### Finding the strain along [0001] under uniaxial stress that gives MoN (NiAs type) a set mean nearest-neighbour distance

We want the strain along [0001] under uniaxial stress at which the mean nearest-neighbour distance of MoN (NiAs type) reaches 2.152 Å, within 0.001 Å. LDA calculations in SIESTA answer this. Only a fixed set of settings is available: -2.4, -1.2, 0, +1.2 and +2.4 %.

Run one uses +2.4 % and yields 2.166 Å.
Our current result is too high. Because stretching a crystal usually moves its atoms apart, we choose +1.2 % next. That run gives 2.159 Å.
Fit a straight line to the last two points. It predicts the target at about 0.0 %. At 0 %, the nearest setting, we obtain 2.152 Å.
The result is within the tolerance, so no further run is needed.